## Which of the crystals that contain phosphorus has the required estimated Vickers hardness?

Here we search 10 crystals that contain phosphorus for an estimated Vickers hardness of 7.2 GPa, allowing 0.1 GPa either way. Every calculation is a PET-OMat-S+D3(BJ) run in UPET, made for one candidate before moving on. The table below gives the formation energy of each candidate, taken from earlier calculations.

| candidate | structure | formation energy (eV/atom) |
|---|---|---|
| Al2GaSbP2 | I-4m2 | -0.29 |
| Al5Sb2P3 | I-4m2 | -0.31 |
| Ga3SbAsP | Imm2 | -0.21 |
| Al2Ga5InP8 | Cm | -0.40 |
| AlGa2In2P5 | C222 | -0.33 |
| Al2Ga2BP5 | R3m | -0.32 |
| Al3Ga3As5P | P3m1 | -0.37 |
| Al2GaSbP2 | P3m1 | -0.29 |
| Al2In3SbP4 | Cm | -0.25 |
| Al6GaP7 | I-4m2 | -0.55 |

Earlier results for crystals that contain phosphorus show that those with a higher formation energy mostly have a lower estimated Vickers hardness. We use this to guide the choice. We begin with AlGa2In2P5, and its estimated Vickers hardness is found to be 5.9 GPa. That is too low, so we turn to a crystal with a lower formation energy: Al2Ga5InP8, whose formation energy is -0.40 eV/atom. It gives 6.8 GPa. Since the value is too low, we choose Al6GaP7, with a lower formation energy of -0.55 eV/atom, and obtain 7.2 GPa. So this is the crystal we were seeking, and no further candidates need be examined.